Screening crystals that contain oxygen for a target mean nearest-neighbour distance

This search looks for a mean nearest-neighbour distance of 1.17 Å, within 0.04 Å, among 8 crystals that contain oxygen. Each candidate is calculated in turn, using BEEF-vdW in VASP.

Each candidate's mean atomic mass is already known. It is listed below.

```
candidate  structure  mean atomic mass (u)
Sr2SiGeO6       Pmma                 37.19
CO2             Pnma                 14.67
Na2CO3      P6_3/mmc                 17.66
BiO2            C2/c                 80.33
Sr2SiGeO6     P4/mmm                 37.19
CO2             Pbcn                 14.67
KTaO3           Cmmm                 53.61
Sr3InO         Pm-3m                 78.74
```

The search relies on a rule for crystals that contain oxygen. From earlier results, those with a higher mean atomic mass mostly show a larger mean nearest-neighbour distance.

First we calculate Sr2SiGeO6 (Pmma). The mean nearest-neighbour distance is 2.02 Å. This is too high. So a crystal with a lower mean atomic mass is next: CO2 (Pnma), with 14.67 u. It gives 1.17 Å. This crystal meets the target of 1.17 Å. The search ends here.